Among 8 films that contain beryllium, a crystal is sought whose electron affinity lies within 0.1 eV of 2.1 eV. The electron affinity is obtained candidate by candidate from LDA calculations in GPAW 26.7.0. Prior to these calculations, the crystal structures had been relaxed with PBEsol. The band gap of each candidate is known from earlier calculations and is listed below.

| candidate | crystal structure | film | band gap (eV) |
|---|---|---|---|
| BeGeAsP(11-20) | R3m | 7.5 Å | 0.279 |
| ZnBeO2(110) | I-42d | 7.5 Å | 2.685 |
| BeSnP2(110) | – | 10 Å, P at the surface | 0.374 |
| MgBeO2(11-20) | P3m1 | 13.5 Å | 3.448 |
| Be5Sn5As4P6(110) | – | 10 Å, As at the surface | 0.202 |
| ZnBeTeS(010) | Cm | 3.9 Å | 3.173 |
| ZnBe2CdTe3Se(010) | Cm | 8.2 Å | 2.181 |
| Be5Sn5Sb4P6(110) | – | 10 Å, Sb at the surface | 0.453 |

Among films that contain beryllium, earlier results indicate that a larger band gap mostly goes with a smaller electron affinity. The selection of candidates is guided accordingly.

The first candidate is ZnBeTeS(010), whose electron affinity comes out as 2.8 eV.

The last result is too high, so a crystal with a larger band gap was taken next: MgBeO2(11-20), with a band gap of 3.448 eV. It gave 2.1 eV.

This crystal meets the requirement, and the search is accordingly closed.